Among 13 sheets that contain arsenic, I want one whose ionisation energy is 5.558 eV, within 0.080 eV. I run PBE+D3(BJ) in VASP, one candidate after another.

Earlier calculations give the mean nearest-neighbour distance of each candidate:

```
candidate,form,mean nearest-neighbour distance (Å)
As2S3,2 layers,2.285
As4Se3S3,single layer,2.426
Cd2AsI,single layer,2.690
Zn2AsBr,single layer,2.448
SbAsI6,single layer,2.897
ScAsS3,single layer,2.388
BiAsN2F2,single layer,1.831
As2O3,3 layers,1.809
Bi4AsTe4Cl,single layer,3.023
AsPO4,single layer,1.596
As2Te3,3 layers,2.744
SbAsTe2Se,2 layers,2.882
SbAsTe2S,single layer,2.827
```

I rely on a trend seen in earlier results for sheets that contain arsenic: a larger mean nearest-neighbour distance usually means a lower ionisation energy. Starting with SbAsTe2Se: 4.732 eV. Too low a result was obtained, and the next candidate, Zn2AsBr, was picked for its smaller mean nearest-neighbour distance of 2.448 Å. Its result is 4.166 eV. The result for Zn2AsBr moved away from the target, against the rule of thumb. So the mean nearest-neighbour distance is not all that counts. I continue. Since the result lies below the target, the next candidate should have a smaller mean nearest-neighbour distance. The choice is As2O3 (1.809 Å), giving 6.045 eV. A straight line through the last two results puts the target at a mean nearest-neighbour distance of about 1.975 Å. Of those left, BiAsN2F2 comes nearest, at 1.831 Å. It gives 6.051 eV. The rule of thumb fails for BiAsN2F2: its result moved away from the target. The mean nearest-neighbour distance alone is not enough. I continue. With the result too high, As2S3 is chosen for its larger mean nearest-neighbour distance of 2.285 Å. It returns 5.520 eV. That matches 5.558 eV, so the search ends here.